At which thickness of a film with (100) faces does the mean nearest-neighbour distance of SiGeN2O (P2_1) reach 1.692 Å, within 0.002 Å? We answer this with PBEsol calculations in GPAW. Only the settings 4.8, 9.6, 14.4 and 19.2 Å are available for runs.

The search begins at 4.8 Å, with a result of 1.668 Å. Since the first run already sat at the end of the range and fell short of the target, only settings on one side are left. Next is 9.6 Å: 1.692 Å. That meets the target of 1.692 Å: at 9.6 Å, the result is 1.692 Å, after two runs.